Finding a target shear modulus among crystals of space group Pa-3

The target is a shear modulus of 41.7 GPa, with a tolerance of 4.0 GPa. The candidates are 12 crystals of space group Pa-3. The shear modulus comes from PBEsol calculations in the unnamed plane-wave code, one crystal at a time.

The table lists the volume per atom of each candidate, taken from earlier calculations.

| candidate | volume per atom (Å³) |
|---|---|
| LuHO2 | 9.98 |
| InHO2 | 9.42 |
| AlHO2 | 6.76 |
| NiAs2 | 15.49 |
| RuO2 | 9.31 |
| AlAs | 20.88 |
| ScHO2 | 8.69 |
| TiO2 | 9.47 |
| NiSe2 | 16.51 |
| PtAs2 | 17.82 |
| TlHO2 | 10.54 |
| MoSe2 | 19.75 |

Among crystals of space group Pa-3, those with a larger volume per atom mostly have a lower shear modulus. The search uses this as a guide.

The search starts with NiSe2. The result is 49.0 GPa.

Too high. PtAs2 is chosen next for its larger volume per atom of 17.82 Å³. The result is 91.7 GPa.

PtAs2 did not behave as the rule of thumb expects. Its result went further from the target. So the volume per atom alone does not decide. Because the last value is too high, AlAs is chosen next for its larger volume per atom of 20.88 Å³, yielding 42.4 GPa.

That is close enough to 41.7 GPa. This crystal is the one looked for.